Question: at which pressure does the mean nearest-neighbour distance of Ru (hcp) reach 2.6500 Å, within 0.0010 Å? Answered by calculations with EAM in LAMMPS 22 Jul 2025. Available settings for the runs: 0, 2.5, 5 and 10 GPa. No other values can be run.

The first calculation, at 2.5 GPa, yields 2.6474 Å.

The value is too low. Pressure usually brings the atoms closer together, so the search moves to 0 GPa, which gives 2.6522 Å. 0 GPa and 2.5 GPa are adjacent settings. The target 2.6500 Å lies between their results, but neither is within tolerance. Closest: 0 GPa, with 2.6522 Å. Linear interpolation between the two reaches the target at about 1.1 GPa.